A Young's modulus of 60.9 GPa, within 6.0 GPa, was sought among 12 crystals that contain zirconium by calculating one candidate at a time with SevenNet-0 in SevenNet. The following table gives the volume per atom of the candidates, taken from earlier calculations.

\begin{tabular}{lrr}
\hline
candidate & structure & volume per atom (Å³) \\
\hline
YZr3HfAlN2 & P3m1 & 18.15 \\
Zr2SiN4 & Cc & 12.29 \\
ZrHfRe2Si2 & P-62m & 16.12 \\
ZrVN2 & Pmmm & 10.82 \\
ZrTi2Pb3O9 & P4mm & 14.23 \\
Zr3Hf2NbZn6 & Cmm2 & 18.46 \\
ZrHfGe2O8 & C222 & 12.84 \\
ZrGeO4 & P4/nbm & 10.74 \\
Zr4AlGeC2 & P-6m2 & 17.26 \\
Zr5HfAgAu2 & Fmm2 & 21.19 \\
Zr2GeO6 & P-3m1 & 10.75 \\
ZrNbPb2O6 & P4/mmm & 14.44 \\
\hline
\end{tabular}

The selection was guided by earlier results for crystals that contain zirconium, in which a larger volume per atom is mostly accompanied by a lower Young's modulus.

A value of 138.8 GPa was obtained for the first candidate, ZrHfGe2O8. The target having been exceeded, YZr3HfAlN2 was chosen for its larger volume per atom of 18.15 Å³. Its calculation gave 112.3 GPa. Too high a result led to the choice of a crystal with a larger volume per atom, namely Zr5HfAgAu2 (21.19 Å³), which yielded 60.6 GPa. The result matches the target of 60.9 GPa, and the search among the crystals was ended.